This search targets a density of 6.819 g/cm³, within 0.020 g/cm³, for La3Ti2N3O4 (I-4m2), varying the biaxial strain in the (001) plane. All runs use PBEsol in VASP. Calculations are available only at the following settings: -4.5, -3, -1.5 and 0 %.

A first calculation at 0 % gives 6.563 g/cm³.

It is known that stretching a crystal usually lowers its density. As the value was too low, the search moved to -1.5 %, and the result was 6.669 g/cm³.

From a straight line through the two latest runs, the target lies at about -3.6 %. The nearest setting available is -3 %. It gives 6.768 g/cm³.

Not far enough yet, though in the right direction. At -4.5 %, further along, the result is 6.857 g/cm³.

The search ends without a match. The settings -4.5 % and -3 % are adjacent, and their results bracket the target of 6.819 g/cm³, yet both fall outside the tolerance. The closest result, 6.857 g/cm³, belongs to -4.5 %. A straight line between the two results meets the target at approximately -3.9 %.